Picking one of the crystals that contain niobium by its maximum zone-centre phonon frequency without LO shift

We search 14 crystals that contain niobium for a maximum zone-centre phonon frequency without LO shift of 750 cm⁻¹, allowing a deviation of 20 cm⁻¹. The calculations, one candidate at a time, use MACE-MPA-0 in MACE. The following table shows the mean nearest-neighbour distance for each candidate, as obtained in earlier calculations.

| candidate | structure | mean nearest-neighbour distance (Å) |
|---|---|---|
| NbW2CN2 | Pm | 2.0564 |
| ZrHf2NbO8 | C222 | 2.0709 |
| TaNbCo4 | R-3m | 2.5185 |
| KScNb2O6 | Amm2 | 2.0962 |
| Nb6InSn | Pm-3 | 2.7456 |
| NbGaO4 | Pmc2_1 | 1.9793 |
| LuNbSiGeO8 | I-4m2 | 1.7758 |
| Zr2NbAl9 | C2/m | 2.7178 |
| TiTa3Nb4C4 | P3m1 | 2.1830 |
| ScNbO4 | P2_1 | 2.0374 |
| TaNb4N5 | P-6m2 | 2.2262 |
| Nb2BO | R-3m | 2.2562 |
| NbCrWN3 | P3m1 | 2.1096 |
| NbV2MoO8 | Pmmm | 1.9963 |

We can guide the search with a trend seen in earlier results for crystals that contain niobium: where the mean nearest-neighbour distance is larger, the maximum zone-centre phonon frequency without LO shift is mostly lower.

The first candidate is TaNb4N5, and the calculation gives 560 cm⁻¹. The result lies below the target. Following the rule of thumb, we pick a crystal whose mean nearest-neighbour distance is smaller, namely NbGaO4 (1.9793 Å), and obtain 741 cm⁻¹. That makes this crystal the one sought, and no further candidates need to be checked.